The question is at which biaxial strain in the (001) plane the volume per atom of MgC2 (rutile) reaches 12.527 Å³, within 0.020 Å³. Calculations with PBEsol in VASP answer it. Calculations are available only at -0.5, 0, +0.5 and +1 %, so the answer must be chosen from these settings.

Starting at 0 % gives 12.571 Å³.

Because stretching a crystal usually gives it more volume, a value that is too high calls for a move to −0.5 %. That setting gives 12.485 Å³. Between the neighbouring settings −0.5 % and 0 % the result crosses 12.527 Å³, but no available setting lands within the tolerance. The closest is −0.5 %, at 12.485 Å³. A linear estimate puts the crossing at about −0.26 %.